At which pressure would the lattice parameter a of Sc2TaNbO8 (Pnc2) come to 4.9090 Å, within 0.0050 Å? This was determined by PBEsol calculations in VASP. The workflow allowed runs at 0, 4, 8, 12 and 16 GPa and at no other settings.

Starting at 0 GPa, the calculated value was 5.0114 Å. The current value was too high, and pressure usually shortens the lattice parameters. Accordingly, 4 GPa was chosen as the next setting. Its run gave 4.9837 Å. A linear estimate from the last two runs put the target at about 14.8 GPa, so the next run was made at the nearest available setting, 16 GPa. It gave 4.9125 Å. This met the tolerance, and no further runs were needed. In total, three runs were made.